**Screening of crystals that contain aluminium for a target band gap**

Calculations with optB86b-vdW in VASP are performed on one candidate at a time to find which of 11 crystals that contain aluminium has a band gap of 2.000 eV, within 0.080 eV. Prior to these calculations, the structures were relaxed with PBEsol. The following table gives the mean atomic mass of every candidate, which is known in advance.

```
candidate,structure,mean atomic mass (u)
TiAlRu2,P4/mmm,69
AlGaCu2O4,P-3m1,36
AlIn3Sb3N,R3m,94
AlP,wurtzite,29
GaAlN2,P4/nmm,31
Al2InSb3,P3m1,89
YAlBi2O6,P4/mmm,63
ScAlO3,R3c,24
TiAl,C2/m,37
Al3Cd5,Amm2,80
Al2GaInN4,P3m1,37
```

In earlier results for crystals that contain aluminium, crystals with a higher mean atomic mass were mostly found to have a smaller band gap, and this was taken into account in choosing the next candidate.

For Al2GaInN4, the first crystal calculated, the band gap comes out as 0.953 eV.

The result lies below the target. Accordingly, ScAlO3, whose mean atomic mass of 24 u is lower, is calculated next and gives 4.773 eV.

Linear estimation based on the previous two results points to a mean atomic mass of about 33 u. Accordingly, GaAlN2, with 31 u, is calculated next, giving 2.003 eV.

With 2.003 eV, GaAlN2 meets the target, after three runs in total.